## Pressure as a control parameter for the mean nearest-neighbour distance of Nb3Sn (Cu3Au type)

The target is a mean nearest-neighbour distance of 2.945 Å for Nb3Sn (Cu3Au type), within 0.002 Å. The corresponding pressure is located by a sequence of PET-MAD-S 1.6 calculations in UPET 0.3.1. The available runs are restricted to 0, 1.5, 3 and 6 GPa, and no intermediate settings can be computed.

The initial run is made at 0 GPa and yields 2.983 Å. The current value is too high. It is known that pressure usually brings the atoms closer together. The search therefore moves to 1.5 GPa, which yields 2.973 Å. A linear estimate from the last two runs gives about 5.7 GPa. Since 6 GPa is the nearest available setting, it is used next, yielding 2.945 Å. The result is within the tolerance, so the search is complete after three runs.